Our target is a volume per atom of 23.45 Å³ for MgPb2SeS2 (Immm), within 0.06 Å³. We vary the biaxial strain in the (001) plane and calculate each setting with PET-MAD-S 1.6 in UPET 0.3.1. At present the workflow accepts just the settings -3.6, -2.4, -1.2 and 0 %.

We start at -1.2 % and get 24.19 Å³.

The last run leaves the value too high. It is known that stretching a crystal usually gives it more volume. Accordingly, the next run takes -2.4 %, giving 23.81 Å³.

By a linear estimate, the target lies at about -3.5 %. The run at -3.6 %, the nearest available setting, gives 23.44 Å³.

The value is close enough to 23.45 Å³, so no further runs follow.